Matching a wanted band gap among crystals of space group P1

Among 12 crystals of space group P1, we seek one whose band gap is 1.76 eV, within 0.10 eV. Calculations with PBE in VASP check the candidates one at a time.

Earlier calculations supply one number per candidate: its formation energy. The table gives these numbers.

```json
[
  {"candidate": "La12Mg2InPb", "formation energy (eV/atom)": -0.16},
  {"candidate": "MgZnSiGeN4", "formation energy (eV/atom)": -0.68},
  {"candidate": "ZrZn4Si2GeN8", "formation energy (eV/atom)": -0.62},
  {"candidate": "Si10Ge5Sn", "formation energy (eV/atom)": 0.05},
  {"candidate": "AlGaIn2Sb2As2", "formation energy (eV/atom)": -0.19},
  {"candidate": "Hf2Sn2Te3Se4S", "formation energy (eV/atom)": -0.51},
  {"candidate": "Zn3CdHg2S6", "formation energy (eV/atom)": -0.54},
  {"candidate": "ZrTiSi2O8", "formation energy (eV/atom)": -2.98},
  {"candidate": "ZrHfTi2N4O2", "formation energy (eV/atom)": -2.01},
  {"candidate": "Ni2PtRuSi2Ge2", "formation energy (eV/atom)": -0.45},
  {"candidate": "Si10GeSnC8", "formation energy (eV/atom)": 0.22},
  {"candidate": "Fe2NiPdPt2", "formation energy (eV/atom)": -0.13}
]
```

Among crystals of space group P1, a higher formation energy mostly goes with a smaller band gap, according to earlier results. The search uses this to pick the next candidate. ZrTiSi2O8 comes first. It gives 4.09 eV. The result is above the target. We turn to a crystal with a higher formation energy: ZrHfTi2N4O2, at -2.01 eV/atom. Its result is 1.70 eV. With 1.70 eV, ZrHfTi2N4O2 is close enough. The search ends here.